### The biaxial strain in the (001) plane that gives Mn2MoGeO7 (Cm) a chosen volume per atom

The volume per atom of Mn2MoGeO7 (Cm) should come to 12.695 Å³, within 0.020 Å³. The biaxial strain in the (001) plane that achieves this is sought with PBEsol in VASP. Runs are possible only at -3, -2, -1 and 0 %.

Run one: 0 %, giving 12.832 Å³. The value so far is too high. Since stretching a crystal usually gives it more volume, the next setting is −2 %. It gives 12.590 Å³. By a linear estimate, the target lies near −1.1 %. The next run uses the nearest setting, −1 %, and returns 12.708 Å³. This lies within the tolerance. Done in three runs.